I wanted to find the pressure at which Ga6InAs7 (R3m) had a lattice parameter c of 68.535 Å, to within 0.100 Å, and ran MACE-MPA-0 calculations in MACE to find it. The set of settings open to calculation was 0, 2, 4, 6 and 8 GPa, and nothing else.

The first run, at 0 GPa, gave 70.506 Å. The result so far was too high, and pressure usually shortens the lattice parameters. That pointed to 4 GPa as the next setting, which gave 69.229 Å. A straight line through the last two runs reached the target at about 6.2 GPa. The nearest available setting was 6 GPa, which gave 68.707 Å. The result had moved toward the target without reaching it, so I pushed on to 8 GPa and got 68.231 Å. No setting hit the target. The results for 6 GPa and 8 GPa, which are neighbours among the available settings, bracketed 68.535 Å, but neither was within the tolerance. The closest was 6 GPa at 68.707 Å, and a straight line between the two results reaches the target at about 6.7 GPa.